The task is to find, among 13 crystals that contain nitrogen, a crystal with a minimum direct gap of 2.38 eV, to within 0.07 eV. Each candidate is calculated separately with PW91 in GPAW.

Before we begin, it helps to see what is known. Earlier calculations give the following volumes per atom for the candidates.

| candidate | structure | volume per atom (Å³) |
|---|---|---|
| AlN | wurtzite | 10.67 |
| Y2AlInN4 | P3m1 | 15.76 |
| InAlN2 | P4/mmm | 10.98 |
| ScGaN2 | R-3m | 10.60 |
| ScInN2 | R-3m | 12.16 |
| AlGa2N3 | P3m1 | 11.63 |
| AlBPN | P3m1 | 11.65 |
| GaAlN2 | P-4m2 | 11.38 |
| Sc2AlInN4 | P3m1 | 13.83 |
| MgSnN2 | I-42d | 14.23 |
| YAlN2 | P4/mmm | 12.18 |
| ScAlN2 | R-3m | 9.94 |
| YAl3Ga2N6 | P3m1 | 12.27 |

Among crystals that contain nitrogen, a larger volume per atom has mostly gone with a smaller minimum direct gap in earlier results. This helps us decide which candidate to try.

The first candidate is Y2AlInN4, which gives 1.11 eV. We are below the target, so the next crystal should have a smaller volume per atom. Sc2AlInN4 fits, with 13.83 Å³, and gives 1.68 eV. From the last two points, a straight line gives a volume per atom of about 11.46 Å³ for the target. We pick GaAlN2, whose volume per atom of 11.38 Å³ is nearest, and obtain 2.60 eV. Following the straight line through the last two results leads to a volume per atom near 11.97 Å³. The best match left is ScInN2, at 12.16 Å³. Its value is 2.40 eV. That value is near enough to the target, and we stop here with this crystal.